# Setting the mean nearest-neighbour distance of Pt (fcc) by adjusting the share of Pt replaced by Au

This section determines the share of Pt replaced by Au for which Pt (fcc) attains a mean nearest-neighbour distance of 2.8324 Å, to within 0.0060 Å, using r2SCAN calculations in VASP 6.6.1. It should be kept in mind that the runs are restricted to the settings 0, 12.5, 50, 75 and 100 %.

As a starting point, a run at 75 % yields 2.8837 Å. The result so far is too high, but with only one point the direction of change is not yet known. A second run at 50 % gives 2.8300 Å. This is within the tolerance, and the search ends here after two runs.